## Biaxial strain in the (111) plane required for a given strain normal to the plane in ZnS (zinc blende)

The aim is the biaxial strain in the (111) plane giving ZnS (zinc blende) a strain normal to the plane of 0.76 %, within 0.09 %, found by CHGNet 0.3.0 calculations in the chgnet package. The runs are restricted to -1, -0.5, +0.5 and +1 %.

A first calculation at -1 % yields 0.95 %.
The value so far is too high. Since a crystal that is stretched in a plane usually gets thinner across it, the next run uses +0.5 %, which gives -0.46 %.
The target lies between the results at -1 % and +0.5 %, so -0.5 % is tried next, giving 0.49 %.
The search finds no suitable setting. Results for -1 % and -0.5 %, which are neighbours, bracket 0.76 % without either falling within the tolerance. Interpolating linearly between them gives about -0.79 %, while the closest actual setting is -1 %, at 0.95 %.

The runs are tabulated below in order of execution.

\begin{tabular}{lr}
\hline
strain (\%) & normal strain (\%) \\
\hline
-1 & 0.95 \\
0.5 & -0.46 \\
-0.5 & 0.49 \\
\hline
\end{tabular}